# Band gap as a selection criterion for crystals of space group Pmm2 that contain oxygen

Among 9 crystals of space group Pmm2 that contain oxygen, which one has a band gap of 1.87 eV, to within 0.07 eV? Candidates are calculated one after the other with rVV10 in VASP 6.6.1.

For all candidates, the formation energy has already been calculated. The values are collected below.

```
candidate	formation energy (eV/atom)
TiCrBr2O2	-1.9850
TiCrCl2O2	-2.1252
WTe3O12	-1.0297
TaPb2BiO6	-1.8838
Cr3InCl4O4	-1.6878
Sr2TaBiO6	-2.6289
Re3WO12	-1.7627
Ba2TaBiO6	-2.6368
TaSn2BiO6	-1.8559
```

For crystals of space group Pmm2 that contain oxygen, previous results indicate that the band gap is mostly smaller where the formation energy is higher. The next candidate is chosen on this basis.

The search begins with Cr3InCl4O4. Its band gap is calculated to be 0.89 eV. Since the result falls short of the target, the next candidate should have a lower formation energy. TiCrCl2O2, at -2.1252 eV/atom, is selected and yields 0.00 eV. Contrary to expectation, the result for TiCrCl2O2 is further from the target. The formation energy alone does not account for the behaviour, and the search continues. Being below the target, this result points to a crystal with a lower formation energy. Ba2TaBiO6, whose formation energy is -2.6368 eV/atom, gives 1.88 eV. This crystal is therefore the one sought, and the search ends after three runs.